Which of 10 crystals of space group I4mm has a mean nearest-neighbour distance of 2.070 Å, within 0.030 Å? The mean nearest-neighbour distance is calculated for one candidate at a time. The calculations use PBEsol in VASP 6.6.1.

The mean atomic mass is already available for all candidates. The table gives it.

```
candidate   mean atomic mass (u)
LaLuMgS4                   66.63
Cs2TeBr5Cl                 92.04
Cs2SnBr5Cl                 91.06
CoCuAu4Sn2                143.47
BaPb3O4                   102.87
LaMgTiO4                   39.30
SmInRh2Bi                 136.00
HfTiVN3                    53.22
Sr3HfSnO7                  56.00
SrCeAlO4                   45.53
```

For crystals of space group I4mm, earlier results link two properties. When the mean atomic mass is higher, the mean nearest-neighbour distance is mostly larger. The search follows this trend. Start with Cs2SnBr5Cl. The calculation gives 2.846 Å. This lies above the target. A lower mean atomic mass should help. LaMgTiO4 is taken next, with a mean atomic mass of 39.30 u. The result is 1.922 Å. A straight line through the last two results puts the target at a mean atomic mass of about 47.59 u. Among the crystals left, SrCeAlO4 comes nearest, at 45.53 u. It gives 2.056 Å. This crystal meets the target of 2.070 Å. The search is complete.